Among 12 films that contain lithium, I am looking for one with an ionisation energy of 6.5 eV, within 0.1 eV. I calculate the ionisation energy one candidate at a time with HSE06@PBE in GPAW. All structures were relaxed beforehand with PBEsol, and I kept them fixed for the calculations reported here.

Before choosing, I collected the band gap of each candidate from earlier calculations, as shown in the following table.

| candidate | crystal structure | film | band gap (eV) |
|---|---|---|---|
| Li3AgPCl(11-20) | R3m | 7.1 Å | 2.6 |
| Li2TaNbO6(11-20) | R-3 | 10.3 Å | 5.1 |
| Li2HfF6(10-10) | P-31m | 8.6 Å | 9.7 |
| LiInS2(11-20) | R3m | 3.8 Å | 4.0 |
| LiAgCl2(110) | P4/mmm | 5.3 Å | 3.2 |
| LiAgTe(110) | half-Heusler | 6.9 Å | 1.4 |
| Li2O(111) | antifluorite | 13.2 Å | 4.3 |
| LiIO3(10-10) | P6_3 | 9.4 Å | 5.3 |
| Na2LiN3O6(010) | Imm2 | 15.4 Å | 4.1 |
| LiZnPS4(100) | I-4 | 5.7 Å | 3.9 |
| Li2Te(111) | antifluorite | 3.7 Å | 3.8 |
| LiBiTeSe(100) | Pmn2_1 | 6.7 Å | 1.1 |

Earlier results for films that contain lithium indicate that the ionisation energy tends to be higher when the band gap is larger, so I chose candidates with this in mind. The first candidate is LiBiTeSe(100), with an ionisation energy of 5.2 eV. Since the result is too low, I moved to LiAgCl2(110), whose band gap is larger at 3.2 eV. The result is 6.5 eV. This is the crystal I was looking for, so the search ends after two runs.